# Finding the pressure at which HfTi3O8 (C222) reaches a target band gap

At what pressure is the band gap of HfTi3O8 (C222) 2.65 eV, to within 0.01 eV? We find out with r2SCAN calculations in VASP. A prior relaxation with PBEsol supplies the structures used here. Runs are possible only at 0, 4, 8, 12 and 16 GPa.

Starting at 0 GPa, the calculation returns 2.70 eV. The first run uses the setting at one end of the range and gives a value that is too high. Only settings on one side remain, so 8 GPa comes next. It gives 2.65 eV. The value falls within the tolerance. No further run is needed.